We seek the share of Zn replaced by Mg that brings the band gap of Zn5CdTe6 (Cm) to 1.617 eV. The tolerance is 0.007 eV. Calculations use r2SCAN in VASP 6.6.1. Calculations are available only at 0, 20, 60, 80 and 100 %.

We start at 80 %. This gives 2.342 eV. This exceeds the target. A single run gives no direction. At 100 %, the result is 2.577 eV. A straight line through the last two points meets the target near 18 %. We take 20 %, the nearest setting, which gives 1.619 eV. The target is reached within the tolerance. In total, three runs were made.

A full list of the runs, in order, is given below.

| share replaced (%) | band gap (eV) |
|---|---|
| 80 | 2.342 |
| 100 | 2.577 |
| 20 | 1.619 |